# Transverse strain of Ta2Nb3C5 (Immm) as a function of strain along [100] under uniaxial stress

Goal of this search: a transverse strain of −0.252 % for Ta2Nb3C5 (Immm), with a tolerance of 0.050 %. The setting varied is strain along [100] under uniaxial stress. Calculations use PET-OMAD-S in UPET. Each run must use one of the listed settings. These are -1.5, -0.75, +0.75 and +1.5 %.

At −0.75 %, the first run gives 0.236 %.
Here the result is too high. It is known that a crystal that is stretched in one direction usually shrinks across it. Following this, we try +0.75 %. It yields −0.244 %.
This is within the tolerance. The search ends.